Goal: a band gap of 1.564 eV for LiTa2AgO6 (Cmmm), within 0.010 eV, by varying the pressure. All runs use PBE in VASP 6.6.1. Only the settings 0, 2, 4 and 6 GPa are available for runs.

Starting at 0 GPa, the result is 1.650 eV. Result of the first run, at the edge of the range: too high. The search therefore moves to the only side left and runs 2 GPa, obtaining 1.593 eV. Continuing in the same direction to 4 GPa gives 1.541 eV. The search ends without a match: the results for 2 GPa and 4 GPa, adjacent settings, lie on either side of 1.564 eV, yet both miss the tolerance. 4 GPa comes closest, giving 1.541 eV. Interpolating linearly between them gives about 3.1 GPa.